Among 9 crystals that contain molybdenum, a crystal with a maximum zone-centre phonon frequency without LO shift of 221.9 cm⁻¹, within 9.0 cm⁻¹, is sought. Candidates are calculated one after another with PBE, using CP2K. The table below lists the mean nearest-neighbour distance of each candidate, as obtained in earlier calculations.

```
candidate  structure  mean nearest-neighbour distance (Å)
Ta2CdMo      Heusler                               2.8567
CoMo          P4/mmm                               2.6331
NbNiMo2      Heusler                               2.7031
W2MoSi6         C222                               2.5718
PtIrWMo         Pmm2                               2.7525
WMo        CsCl type                               2.7470
MoP          WC type                               2.4609
TaMo2         I4/mmm                               2.7598
MoPb2         P6_222                               2.9935
```

Earlier results show a trend for crystals that contain molybdenum: those with a larger mean nearest-neighbour distance mostly have a lower maximum zone-centre phonon frequency without LO shift. Candidates are chosen with this in mind.

1. The first crystal taken up is MoPb2, and its maximum zone-centre phonon frequency without LO shift is found to be 148.2 cm⁻¹.
2. Since the value falls short of the target, the next candidate should have a smaller mean nearest-neighbour distance. The calculation for Ta2CdMo, whose mean nearest-neighbour distance is 2.8567 Å, gives 187.4 cm⁻¹.
3. A linear estimate through the last two points indicates a mean nearest-neighbour distance of about 2.7363 Å for the target. The remaining candidate nearest to this is WMo, at 2.7470 Å, which gives 180.1 cm⁻¹.
4. Contrary to the rule of thumb, the calculation for WMo moved the result away from the target. The mean nearest-neighbour distance is thus not all that matters, and further candidates are examined. Because the result lies below the target, the choice falls on a crystal with a smaller mean nearest-neighbour distance, namely NbNiMo2 (2.7031 Å). The calculated value is 225.7 cm⁻¹.

This satisfies the tolerance, so the crystal is the one sought. The search required four runs in total.